Calculations with PBE in VASP 6.6.1 are used to find, among 11 crystals of two elements, a crystal whose density equals 19.11 g/cm³ to within 0.60 g/cm³. Only one candidate is calculated at a time. Known values of the mean atomic mass are collected for every candidate in the table below.

| candidate | mean atomic mass (u) |
|---|---|
| RuS2 (P6/mmm) | 55 |
| Y2Si (Pnnm) | 69 |
| SiSn2 (P-3m1) | 89 |
| W2B (I4/mcm) | 126 |
| In2P (P6/mmm) | 87 |
| AlC2 (I4/mcm) | 17 |
| BaNa3 (Cu3Au type) | 52 |
| HgOs (CsCl type) | 195 |
| Mo3Si (P-6m2) | 79 |
| NaCl (Amm2) | 29 |
| WTe (P4/nmm) | 156 |

Earlier results for crystals of two elements show that those with a higher mean atomic mass mostly have a higher density. This was used to guide the choice of candidates. The first candidate is Mo3Si, for which a density of 8.55 g/cm³ is obtained. Since the value is too low, the search moves to a higher mean atomic mass. For HgOs, with 195 u, 18.79 g/cm³ is obtained. HgOs meets the target with 18.79 g/cm³, after two runs.